To identify, among 12 crystals of three elements, a crystal with a mean nearest-neighbour distance of 1.87 Å to within 0.04 Å, LDA calculations in SIESTA are carried out for one candidate after another. Each candidate's mean atomic mass is known from the outset and appears in the table that follows.

```
candidate  structure  mean atomic mass (u)
YScCu2        P4/mmm                    65
W4SeS7            Pm                    87
Pb2Bi2Te5      P-3m1                   163
Al5CuAg4       P-6m2                    63
InAlN2          R-3m                    42
CaSO4         P6_222                    23
VCrTe4          P2/m                   102
SiSn6O8        F-43m                    58
SiSbCl          P3m1                    62
Al4InSb5          Cm                    83
ZrMoN2         P-3m1                    54
GaCuO2          R-3m                    41
```

The choice is guided by earlier results for crystals of three elements, in which the mean nearest-neighbour distance is mostly larger where the mean atomic mass is higher.

For SiSn6O8, the first crystal calculated, the mean nearest-neighbour distance is 1.95 Å. To lower the result, a candidate with a lower mean atomic mass is needed, and ZrMoN2 (54 u) is calculated next, giving 2.20 Å. The result for ZrMoN2 has moved away from the target, contrary to the rule of thumb, so the mean atomic mass is evidently not all that matters. The search continues nonetheless. The next candidate, CaSO4, has a lower mean atomic mass, namely 23 u, since the last result was too high. Its value is 1.63 Å. A linear estimate places the target at a mean atomic mass of about 36 u, and the remaining candidate nearest to it is GaCuO2, whose mean atomic mass is 41 u. Its result is 1.86 Å. This crystal therefore meets the requirement, and the search is complete.